This section describes a search for the strain along [11-20] under uniaxial stress at which the calculated uniaxial stress of TiMoSeS (P3m1) equals 2.67 GPa within 0.30 GPa. All runs used PET-OMAD-S as implemented in UPET 0.3.1. Runs are available at -1.5, -0.75, +0.75 and +1.5 % and at no other settings.

We began at -0.75 %, which yields -1.40 GPa. The current value is too low. As more stretching needs more tensile stress, the appropriate next setting is +0.75 %, and this yields 1.31 GPa.

A linear estimate based on the last two points places the target near +1.50 %. We therefore ran at +1.5 %, the closest setting available, and obtained 2.57 GPa. This lies within the tolerance, and the search ends here.